Target: a density of 5.4 g/cm³, within 0.1 g/cm³, among 9 crystals that contain silicon. Candidates are calculated one at a time with LDA in CP2K 2026.2. Candidates, with mean atomic mass as already known:

```
candidate   structure  mean atomic mass (u)
Si2Sn          I4/mmm                  58.3
SiGeSnPb         Pmm2                 106.7
Si7SnC8            Cm                  25.7
Al8Si2GeC3         Cm                  27.2
Si2Ge11Sn3         Pm                  75.7
Si4Sn           I-4m2                  46.2
ZnSiPbS4          R3m                  61.3
CoNi3Si8         R-3m                  38.3
ZrTiSi3Ge          C2                  49.3
```

The choice relies on earlier results for crystals that contain silicon: where the mean atomic mass is higher, the density is mostly higher. Starting with Si4Sn, the calculation gives 3.5 g/cm³. That is too low. Next comes a crystal with a higher mean atomic mass: SiGeSnPb, at 106.7 u. It gives 6.5 g/cm³. A straight line through the last two results puts the target at a mean atomic mass of about 84.5 u. Nearest among those left: Si2Ge11Sn3 (75.7 u), giving 5.3 g/cm³. With a target of 5.4 g/cm³, this crystal meets the criterion, and no further crystals are needed.